At which share of Cu replaced by Au does the lattice parameter a of CuSn (NiAs type) reach 4.30 Å, within 0.01 Å? Calculations with PBE in GPAW answer this. Values are available at 0, 25, 50, 75 and 100 %. Other settings have no entries.

We start at 25 %. This gives 4.25 Å.

The result is below the target. A second run at 50 % shows the direction. It gives 4.31 Å.

The result is within the tolerance, so no further run is needed.